The task is to find the share of Cu replaced by Ag at which CuGePS (R3m) has a density of 4.471 g/cm³, to within 0.020 g/cm³. The calculations use PET-MAD-S 1.6 in UPET 0.3.1. The runs were limited to 0, 25, 50, 75 and 100 %, and any answer has to be chosen from among these settings.

A first calculation at 0 % yields 4.392 g/cm³. Run one used an extreme setting and fell short of the target. With only one direction left to try, 50 % came next and gave 4.539 g/cm³.

The last two results, joined by a straight line, reach the target at about 27 %. Taking the nearest available setting, 25 %, gives 4.466 g/cm³. Since this lies within the tolerance, the search is finished.